**Target volume per atom for AlSb (zinc blende): search over share of Sb replaced by P**

At which share of Sb replaced by P does the volume per atom of AlSb (zinc blende) come to 26.8 Å³, within 0.4 Å³? Calculations with PET-OMAD-S in UPET 0.3.1 are used to answer this. Runs can be performed at 0, 25, 50, 75 and 100 %, and at no other setting.

Starting at 100 %, the calculation returns 20.5 Å³. The first run used the extreme setting at one end of the available range, and its value was already too low. Only settings on one side of it could therefore raise the value, and the next run used 50 %, which gave 24.4 Å³.

A straight line through the last two runs reaches the target at about 19 %. The nearest available setting is 25 %, which gives 26.7 Å³. This meets the target within the tolerance. In total, three runs were needed.